# Search over the thickness of a film with (111) faces for a target mean nearest-neighbour distance of Cu2O (Pn-3m)

The aim of this part was to find the thickness of a film with (111) faces at which the mean nearest-neighbour distance of Cu2O (Pn-3m) reached 1.8306 Å, within 0.0005 Å. To answer this, calculations were run with r2SCAN in VASP 6.6.1. Because runs were possible at 4.9, 7.3, 9.8 and 12.2 Å only, the search was restricted to this set of settings.

A first run was made at 9.8 Å. It gave 1.8388 Å. The value was above the target. Since one run could not show the direction, a second run was made at 12.2 Å, which gave 1.8397 Å.

The last step had moved the result away from the target, so the search turned to the other side. The run at 7.3 Å gave 1.8374 Å. The direction was right but the step was too small. A run further on, at 4.9 Å, gave 1.8305 Å. As this was close enough to 1.8306 Å, the search was finished.